The aim is to find the biaxial strain in the (0001) plane at which the density of Ga5InN6 (P3m1) reaches 6.38 g/cm³, within 0.01 g/cm³. Calculations with PET-MAD-S 1.6 in UPET are used to answer this. Runs can be performed at -1, -0.5, 0, +0.5 and +1 %, and at no settings in between.

A first calculation at 0 % returns 6.29 g/cm³.

At this point the result is too low. It is known that stretching a crystal usually lowers its density. This points the search toward -1 %, where the value is 6.38 g/cm³.

That value is close enough to the target of 6.38 g/cm³, and no further runs are needed.